### Finding the biaxial strain in the (0001) plane that gives WTeS (R3m) a chosen density

Problem: find the biaxial strain in the (0001) plane for which the calculated density of WTeS (R3m) lies within 0.010 g/cm³ of 9.056 g/cm³. Method: PET-OMat-S+D3(BJ), in UPET 0.3.1. Only the following settings are available for runs: -0.5, 0, +0.5 and +1 %.

The run at 0 % comes first and gives 9.209 g/cm³. Because stretching a crystal usually lowers its density, a result that is too high points toward +0.5 %. Running at +0.5 %, we obtain 9.141 g/cm³. If the value changes linearly, the target lies at about +1.13 %. So we take +1 %, the nearest setting, and find 9.063 g/cm³. This result is close enough to the target of 9.056 g/cm³, and we stop here after three runs.

It helps to see all the runs together. The table gives them in the order in which they were done.

```
strain (%)  density (g/cm³)
0                     9.209
0.5                   9.141
1                     9.063
```